## Finding the biaxial strain in the (10-10) plane that gives GaCuO2 (R-3m) a target density

Calculations with r2SCAN, done in the unnamed plane-wave code, are used to find the biaxial strain in the (10-10) plane at which the density of GaCuO2 (R-3m) comes to 6.223 g/cm³, within a tolerance of 0.006 g/cm³. For reference, the available settings are -0.5, 0, +0.5 and +1 %, and no others.

Starting at -0.5 %, the calculation gives 6.341 g/cm³. A value that is too high calls for a change of setting, and stretching a crystal usually lowers its density. The next choice is +0.5 %, with a result of 6.263 g/cm³.

A linear estimate from the last two runs puts the target near +1.01 %. The closest setting that can be used is +1 %, and it gives 6.224 g/cm³. The value is now close enough to 6.223 g/cm³, and the search ends after three runs.